# Adjusting the biaxial strain in the (10-10) plane to set the volume per atom of Mg6ZnO7 (R-3m)

We seek the biaxial strain in the (10-10) plane at which Mg6ZnO7 (R-3m) has a volume per atom of 9.040 Å³, to within 0.020 Å³, and determine it with PET-MAD-S 1.6 calculations in UPET 0.3.1. Calculations are available only at the following settings: -2.25, -1.5, -0.75 and 0 %.

The search starts at 0 %, where the calculation gives 9.353 Å³. The value so far is too high. Since stretching a crystal usually gives it more volume, the next setting lies on the side that corrects this, and it is -1.5 %. It gives 9.138 Å³. A straight line through the last two runs reaches the target at about -2.18 %. The nearest setting available is -2.25 %, which gives 9.032 Å³. This is close enough to the target, and no further run is needed.